The biaxial strain in the (0001) plane at which GaAl3As4 (R3m) reaches a chosen minimum direct gap

The minimum direct gap of GaAl3As4 (R3m) depends on the biaxial strain in the (0001) plane, and the task is to find the setting at which it equals 2.23 eV within 0.01 eV. All calculations use HSEsol in VASP 6.6.1. Before these calculations, the structures were relaxed with a different method, PBEsol. It should be kept in mind that the runs are restricted to the settings -3, -2, -1 and 0 %.

The first calculation, at 0 %, gives 2.02 eV.

The search began at one of the two extreme settings, and the value obtained there was too low. This leaves only the settings on a single side as options, and -2 % was run next. It gave 2.23 eV. This result lies close enough to the target, so no further runs are needed.